Task: tune the biaxial strain in the (001) plane until SnO2 (rutile) has a strain normal to the plane of 1.13 %, within 0.20 %. All runs are PW91 in SIESTA. The available settings are limited to -3, -1.5, +1.5 and +3 %, and the answer must be sought among these.

Starting point -3 %, result 2.35 %. The value so far is too high. Since a crystal that is stretched in a plane usually gets thinner across it, the next run uses +1.5 %, which gives -0.96 %.

A straight line through the last two runs hits the target at about -1.3 %. The nearest available setting is -1.5 %, which gives 1.07 %. Close enough to 1.13 %, so we're done.